Which biaxial strain in the (001) plane gives Al4SbAs2P (Pm) a volume per atom of 23.56 Å³, within 0.07 Å³? Calculations with PBEsol in GPAW will tell us. The runs available to us cover -3, -2, -1 and 0 %, and nothing in between.

The first run, at -2 %, gives 23.07 Å³. So far the result is too low. We know that stretching a crystal usually gives it more volume. That points us to 0 %, which comes out at 23.75 Å³. Drawing a straight line through these two points, the target falls at roughly -0.6 %. We go to -1 %, the closest setting we can use, and get 23.41 Å³. Between -1 % and 0 % the result crosses 23.56 Å³, but those are neighbouring settings and neither lands within the tolerance. We stop here. The best we have is -1 %, giving 23.41 Å³, and a linear estimate puts the crossing at about -0.6 %.